The aim is to find the biaxial strain in the (010) plane at which YScAlN3 (Imm2) has a mean nearest-neighbour distance of 2.15 Å within 0.01 Å, using PET-OMat-S calculations in UPET. Runs are available only at -3, -2, -1 and 0 %.

The first run, at 0 %, gives 2.17 Å. The result so far is too high. Since stretching a crystal usually moves its atoms apart, the next run uses −2 %, which gives 2.13 Å.

A straight line through the last two runs reaches the target at about −1.0 %. The nearest available setting, −1 %, gives 2.15 Å. This is within the tolerance, and the search ends.